Question: at which pressure does the mean nearest-neighbour distance of Al2Ru (I4/mmm) reach 2.5885 Å, within 0.0020 Å? Answered with PBE calculations in ABINIT. Calculations can be done at 0, 4, 8 and 12 GPa only.

Starting at 0 GPa, the result is 2.6062 Å.

The last result is too high, and pressure usually brings the atoms closer together. The next run therefore uses 4 GPa and gives 2.5886 Å.

This is within the tolerance, so the search ends.